Identifying, among crystals of three elements, a crystal with a given mean nearest-neighbour distance

Among 11 crystals of three elements, a crystal with a mean nearest-neighbour distance of 2.069 Å, within 0.030 Å, was sought by calculating the mean nearest-neighbour distance of one candidate after another with r2SCAN+rVV10 in VASP 6.6.1. The mean atomic mass of each candidate is already known and is listed in the following table.

```
candidate	structure	mean atomic mass (u)
NaCrO2	C2/m	27
Ge5Se3S2	C2/m	66
W2Si3Ge	Amm2	87
TiWN2	R-3m	65
K4TiO4	P-1	30
AlIn3P4	P3m1	62
ZrHfSi2	Pmmm	81
IrTe6Br3	R-3c	120
VCoSi	half-Heusler	46
GeSb4Se4	P-3m1	97
SrCrO3	cubic perovskite	38
```

For crystals of three elements, earlier calculations indicate that the mean nearest-neighbour distance is mostly larger where the mean atomic mass is higher. The search made use of this.

The search begins with AlIn3P4, which gives 2.473 Å. This is too high, so a crystal with a lower mean atomic mass is taken next: NaCrO2, with a mean atomic mass of 27 u. It gives 2.089 Å. This crystal is therefore the one that was sought, and the search ended there.